# Finding the biaxial strain in the (001) plane that gives Ni2P2O7 (P2_1/c) a chosen volume per atom

The question now is at which biaxial strain in the (001) plane the volume per atom of Ni2P2O7 (P2_1/c) reaches 10.50 Å³, to within 0.02 Å³. I answer it with PET-OMat-S calculations in UPET. Runs are possible at -2, -1, 0, +1 and +2 %, and at no other settings.

At 0 % I obtain 10.71 Å³. The value so far is too high. Since stretching a crystal usually gives it more volume, I move to -2 %, which gives 10.51 Å³. This is close enough to the target of 10.50 Å³, and the search ends after two runs.